A target band gap among crystals that contain aluminium

This search covers 11 crystals that contain aluminium. The goal is a band gap of 2.54 eV, within 0.10 eV. Each candidate is calculated in turn with PBE+D3 in Quantum ESPRESSO. The structures used here come from an earlier relaxation with PBEsol. The table below gives the known mean atomic mass of every candidate.

| candidate | structure | mean atomic mass (u) |
|---|---|---|
| AlBiAsP | P3m1 | 85 |
| AlSbAsP | P3m1 | 64 |
| Al2InBSb2P2 | Pmm2 | 61 |
| AlAgCl4 | P-42c | 46 |
| AlIn2Sb2As | P3m1 | 96 |
| AlInO3 | R32 | 38 |
| Al2GaIn2N5 | R3m | 42 |
| AlGaIn2N4 | Cm | 48 |
| Sr2Li2AlSn | P6_3mc | 56 |
| AlGa2Sb2As | P3m1 | 81 |
| Al2AsP | R3m | 40 |

Among crystals that contain aluminium, a higher mean atomic mass usually goes with a smaller band gap. The search uses this to pick the next candidate.

1. The first crystal tried is Al2AsP, with a band gap of 1.38 eV.
2. This lies below the target. Next is AlInO3, whose mean atomic mass is lower, at 38 u. Its result is 2.59 eV.

This crystal reaches 2.54 eV within the tolerance. The search stops here.